I now ask what strain along [001] under uniaxial stress brings the transverse strain of NaLi2F3 (I4/mmm) to -0.220 %, allowing a tolerance of 0.050 %. To find out, I carried out a series of SevenNet-l3i5 calculations in SevenNet 0.13.0. Calculations are available only at the following settings: -2, -1, +1 and +2 %.

I started the search at +2 %, where the value comes out as -0.466 %.

It is known that a crystal that is stretched in one direction usually shrinks across it. With the current value too low, this points me towards +1 %, where the result is -0.239 %.

This meets the target of -0.220 % within the tolerance, which concludes the search.